### Finding the thickness of a film with (110) faces that gives Ti (fcc) a chosen mean nearest-neighbour distance

PBEsol calculations in the unnamed plane-wave code are used to find the thickness of a film with (110) faces at which the mean nearest-neighbour distance of Ti (fcc) equals 2.709 Å to within 0.005 Å. Runs are available at 4.3, 8.6, 12.9 and 17.2 Å and at no other settings.

The first run, at 12.9 Å, gives 2.785 Å. The result is too high, but a single run says nothing about which way to go. A second run at 17.2 Å gives 2.806 Å. The result went in the wrong direction, so we turn around to 8.6 Å, which gives 2.750 Å. The last step went the right way but not far enough, so the next run is at 4.3 Å, further on. It gives 2.708 Å. With this result inside the tolerance, we stop after four runs.